Of 11 crystals of space group P3m1, one is sought whose volume per atom is 15.23 Å³, within 0.60 Å³. Runs use PBEsol in GPAW, one candidate after another. The table lists the mean atomic mass of each candidate, which is already known.

```json
[
  {"candidate": "Zr2HfPb3Se9", "mean atomic mass (u)": 112.9},
  {"candidate": "Ge2C", "mean atomic mass (u)": 52.4},
  {"candidate": "CaInAs", "mean atomic mass (u)": 76.6},
  {"candidate": "GeSnSeS", "mean atomic mass (u)": 75.6},
  {"candidate": "AlGa2P3", "mean atomic mass (u)": 43.2},
  {"candidate": "LuCuS2", "mean atomic mass (u)": 75.7},
  {"candidate": "Al2Pt4P3I3", "mean atomic mass (u)": 109.0},
  {"candidate": "TiTa2V5C4", "mean atomic mass (u)": 59.4},
  {"candidate": "V3Al2MoN2", "mean atomic mass (u)": 41.3},
  {"candidate": "TaNbVC3", "mean atomic mass (u)": 60.1},
  {"candidate": "CdCu3S4", "mean atomic mass (u)": 53.9}
]
```

For crystals of space group P3m1, earlier results link a higher mean atomic mass with a larger volume per atom in most cases. That trend steers the choice of candidate. For Al2Pt4P3I3, the first candidate, the volume per atom is 20.64 Å³. Too high. The next candidate should have a lower mean atomic mass, so CaInAs (76.6 u) is tried. It gives 26.65 Å³. CaInAs does not follow the guide: its result is further off. Mean atomic mass alone does not decide the matter, and the search continues. Since the value is too high, V3Al2MoN2 is chosen for its lower mean atomic mass of 41.3 u. Its result is 11.77 Å³. A straight line through the two latest results meets the target at a mean atomic mass of about 49.5 u. Ge2C (52.4 u) is the nearest still untried, and it gives 14.88 Å³. Target met: Ge2C gives 14.88 Å³. The search took four runs.